Here we search 16 crystals that contain arsenic for a minimum optical phonon frequency of 125 cm⁻¹, allowing 4 cm⁻¹. The calculations use PET-OMat-S in UPET and treat one candidate at a time. The table below summarizes the bulk modulus of each candidate, taken from earlier calculations.

```
candidate      structure  bulk modulus (GPa)
Y2Sc3InAs6            Cm               74.04
Al2In3As2P3           Cm               61.79
Ga3In2As4P         I-4m2               55.89
Fe6GeAs             R-3m              160.14
Al3Ga3As2PN3        P31m               89.28
Al2CuAsTe2         I-4m2               56.29
CdPbAsP               Cc               44.66
Al2GaIn2As5          R3m               56.67
Zn3GaNi3As          Amm2              114.44
In4SbAs2P          P-42m               46.12
CrFeBAs           Pmn2_1              154.53
TaNb5As3P3            Cm              175.55
Al2GaAsN2          I-4m2              119.00
CrCuAsI              R3m               50.93
MgSiAsP       I2_12_12_1               63.93
Al3As2P           Cmc2_1               71.40
```

Among crystals that contain arsenic, a higher bulk modulus has mostly gone together with a higher minimum optical phonon frequency in earlier results. This helps us decide which candidate to try next.

Our starting candidate is Ga3In2As4P. Its minimum optical phonon frequency turns out to be 49 cm⁻¹.

The result is below the target. We therefore choose a candidate with a higher bulk modulus, namely CrFeBAs at 154.53 GPa, and obtain 120 cm⁻¹.

A linear estimate gives a bulk modulus of about 161.48 GPa. Among the remaining candidates, Fe6GeAs comes closest at 160.14 GPa. It gives 125 cm⁻¹.

That matches the target of 125 cm⁻¹, so this is the crystal we wanted, and the search is complete after three runs.